**Tuning the mean nearest-neighbour distance of LiH (rock salt) by strain along [111] under uniaxial stress**

The aim is to find the strain along [111] under uniaxial stress that gives LiH (rock salt) a mean nearest-neighbour distance of 1.957 Å, to within 0.001 Å. Runs with PET-MAD-S 1.6+D3(BJ) in UPET 0.3.1 settle the question. Runs are available only at the following settings: -2, -1, 0, +1 and +2 %.

A first run at 0 % yields 1.970 Å.

Going to -2 % is the natural next step, because the value is too high and stretching a crystal usually moves its atoms apart. The run at -2 % gives 1.957 Å. That is within the tolerance of the target, so the search ends after two runs in total.